# A search among crystals that contain beryllium for a chosen cohesive energy

The task is to find, among 12 crystals that contain beryllium, one with a cohesive energy of 5.379 eV/atom, within 0.100 eV/atom. Candidates are calculated one after another with AFQMC in the unnamed code. The atomic positions and cell shapes had already been relaxed with r2SCAN, not with the method used for these calculations. The mean atomic mass of each candidate is already known and is listed below.

```
candidate   structure  mean atomic mass (u)
Be4Se3O         P-43m                 36.12
BeAl2SiN4       I-42m                 18.39
BeCdTeSe         Pmm2                 82.00
BeAl2SiAs4      I-42m                 48.84
ZnBeTe2           R3m                 82.40
BeO          wurtzite                 12.51
MgBeC4           Cmmm                 13.56
Be2AlCuS4       I-42m                 29.60
BeAl2SiP4       I-42m                 26.87
Be2GaCuS4       I-42m                 34.94
ZnBeSe2           R3m                 58.08
Be4S3O          P-43m                 18.53
```

Earlier results for crystals that contain beryllium show that those with a higher mean atomic mass mostly have a lower cohesive energy, and we use this to guide the choice.

BeAl2SiAs4 is the first candidate. Its result is 3.838 eV/atom.

The result lies below the target, so we pick BeO, whose mean atomic mass of 12.51 u is lower. Its result is 6.193 eV/atom.

A linear estimate from the last two results places the target near a mean atomic mass of 25.07 u. The nearest remaining candidate is BeAl2SiP4 (26.87 u), which yields 4.267 eV/atom.

We next take Be4S3O, whose mean atomic mass of 18.53 u is closest to the linear estimate of 18.58 u from the last two results. It gives 4.773 eV/atom.

Because the last result is too low, the next choice is MgBeC4, a crystal with a lower mean atomic mass (13.56 u). It gives 5.391 eV/atom.

This matches the target of 5.379 eV/atom within the tolerance, so this crystal is the one we were looking for, found after five runs.